Calculations with Stillinger-Weber in LAMMPS are used to search 16 crystals of space group R3m. The target is an elastic constant C11 of 76.8 GPa, with a tolerance of 3.0 GPa. One candidate is calculated at a time. The table below gives the mean nearest-neighbour distance of each candidate, taken from earlier calculations.

| candidate | mean nearest-neighbour distance (Å) |
|---|---|
| Zn2Cd2HgS5 | 2.412 |
| Hg2SeS | 2.561 |
| Cd4HgS5 | 2.527 |
| Zn4TeSe3 | 2.477 |
| ZnHgS2 | 2.387 |
| Hg5Te3Se2 | 2.698 |
| ZnCd7Te4S4 | 2.582 |
| Zn3CdSe3S | 2.431 |
| Cd4HgTe5 | 2.803 |
| Zn3Hg2S5 | 2.385 |
| HgCdTe2 | 2.799 |
| Zn2CdHgSe4 | 2.505 |
| Cd4HgSe5 | 2.621 |
| HgZnTe2 | 2.678 |
| Zn2Cd3Se2S3 | 2.445 |
| Cd4Hg4Te3Se4S | 2.633 |

Earlier results for crystals of space group R3m show a pattern. Those with a larger mean nearest-neighbour distance mostly have a lower elastic constant C11. This guides the choice of candidates. The starting candidate is Zn3CdSe3S. The value obtained is 127.9 GPa. The result lies above the target. We therefore turn to a crystal with a larger mean nearest-neighbour distance: Hg5Te3Se2, at 2.698 Å. Its value is 68.8 GPa. A straight line through the last two results puts the target at a mean nearest-neighbour distance of about 2.662 Å. Of the remaining candidates, HgZnTe2 comes nearest, at 2.678 Å. It gives 78.1 GPa. This is the crystal we were looking for.